## Finding the biaxial strain in the (001) plane that gives TiSiO4 (Cmmm) the wanted strain normal to the plane

To find the biaxial strain in the (001) plane that gives TiSiO4 (Cmmm) a strain normal to the plane of 0.62 % (within 0.06 %), I ran the unnamed code with PBE at several settings. Keep in mind that the settings are limited to -1, -0.5, +0.5 and +1 %.

The starting point was −0.5 %, which gave 0.29 %.

The value is too low. From physics, a crystal that is stretched in a plane usually gets thinner across it. So the next run uses −1 %. The result is 0.60 %. This lies within the tolerance of the target. The search took two runs.